Target: a minimum direct gap of 4.12 eV, within 0.20 eV. Candidates: 9 crystals of two elements. Each is calculated in turn with DD-r2SCANH in VASP. Each crystal structure was first relaxed with r2SCAN+D3(BJ). The present values were calculated afterwards. The candidates and their known mean atomic masses are as follows.

| candidate | mean atomic mass (u) |
|---|---|
| InTe (R3m) | 121.2 |
| BS (R-3m) | 21.4 |
| BSe (R-3m) | 44.9 |
| InSe (R3m) | 96.9 |
| C5F4 (P2_1/c) | 15.1 |
| MoS2 (P6_3/mmc) | 53.4 |
| C5Cl4 (P2_1/c) | 22.4 |
| GeO2 (CdI2 type) | 34.9 |
| C5Br4 (P2_1/c) | 42.2 |

Earlier results for crystals of two elements show a trend. Those with a higher mean atomic mass mostly have a smaller minimum direct gap. This guides the choice of candidates.

The first candidate is MoS2. Its minimum direct gap comes out as 2.15 eV.

The result falls short. The search moves to a lower mean atomic mass. The candidate is BS, at 21.4 u. The result is 4.48 eV.

By a straight line through the last two points, the target needs a mean atomic mass of about 26.3 u. Of the remaining crystals, C5Cl4 is closest with 22.4 u. It yields 4.18 eV.

C5Cl4 gives 4.18 eV. This is close enough to 4.12 eV. In total, three runs were made.